Finding a chosen density among crystals that contain nitrogen

Target: a density of 7.25 g/cm³, within 0.20 g/cm³, for one of 11 crystals that contain nitrogen. Calculations are done one at a time with SevenNet-l3i5 in SevenNet 0.13.0. Listed below is the mean atomic mass of every candidate, known in advance.

| candidate | structure | mean atomic mass (u) |
|---|---|---|
| Y6ScInN8 | C2/m | 50.3 |
| Hf3C2N | I4/mmm | 95.6 |
| Ga3InAs2N2 | Pm | 62.7 |
| CrMoN2 | Cc | 44.0 |
| ZrN | rock salt | 52.6 |
| LaTiNO2 | I2_12_12_1 | 46.6 |
| In3P2N | Immm | 70.1 |
| HfVCN | R3m | 63.9 |
| Sc3Al2InN6 | Pmm2 | 32.3 |
| Ca2ZnN2 | I4/mmm | 34.7 |
| NbMoCN | Pmn2_1 | 53.7 |

Choice of candidate uses a trend from earlier results: among crystals that contain nitrogen, those with a higher mean atomic mass mostly have a higher density.

First candidate: NbMoCN, with a density of 8.29 g/cm³. To bring the value down, LaTiNO2 is chosen (mean atomic mass 46.6 u, lower). Result: 6.18 g/cm³. By a straight-line estimate the target lies at a mean atomic mass of about 50.2 u. Next is Y6ScInN8 (50.3 u), the closest left: 5.88 g/cm³. The result for Y6ScInN8 moved away from the target, against the rule of thumb. So the mean atomic mass is not all that counts. To bring the value up, ZrN is chosen (mean atomic mass 52.6 u, higher). Result: 7.11 g/cm³. This is the crystal that was looked for, so the search stops here.